At which pressure does the maximum atomic spin moment of FeNi (P4/mmm) come to 2.494 μB, within 0.005 μB? This is answered by PBEsol calculations carried out in VASP. Calculations can be carried out only at 0, 2, 4 and 8 GPa.

A first run is made at 4 GPa, giving 2.468 μB. The value is too low. To find which way to go, a run at 2 GPa is made, giving 2.493 μB. This is within the tolerance, and the search ends.